Search for a specified defect formation energy among magnesium vacancies

Among 9 magnesium vacancies, a crystal with a defect formation energy of 1.3 eV within 0.2 eV is sought. The defect formation energy is obtained for one candidate after another from PET-OMat-S calculations in UPET 0.3.1.

Values of the outward shift of the neighbours from earlier calculations are available for all candidates and are tabulated below.

| candidate | crystal structure | defect | mean outward shift of neighbours (Å) |
|---|---|---|---|
| Mg2SiGeN4 | P2_1 | Mg vacancy (site 1 of 2), cell of 31 atoms | 0.18 |
| MgAl3B8 | P6/mmm | Mg vacancy, cell of 47 atoms | 0.00 |
| Li3Mg2 | C2/m | Mg vacancy, cell of 34 atoms | -0.06 |
| MgCd2SeS2 | Cm | Mg vacancy, −2.4% biaxial strain in the (11-20) plane, cell of 23 atoms | 0.00 |
| MgZn3O4 | P-43m | Mg vacancy, cell of 31 atoms | 0.21 |
| MgI2 | – | Mg vacancy, sheet, cell of 35 atoms | 0.03 |
| Mg4ZnS5 | C2/m | Mg vacancy (site 1 of 2), cell of 29 atoms | 0.08 |
| La4Mg3Zn | Im-3m | Mg vacancy, cell of 31 atoms | -0.08 |
| LiMgH3 | R3c | Mg vacancy, cell of 69 atoms | 0.14 |

Among magnesium vacancies, a larger outward shift of the neighbours has in earlier results mostly gone with a higher defect formation energy. The choice of candidates is guided accordingly.

The first candidate is the Mg vacancy in Mg2SiGeN4, whose defect formation energy comes out as 6.0 eV.

To lower the result, the next crystal has a smaller outward shift of the neighbours: the Mg vacancy in MgAl3B8, at 0.00 Å. Its calculation gives 1.2 eV.

This crystal matches the target of 1.3 eV within the tolerance. The search ends after two runs.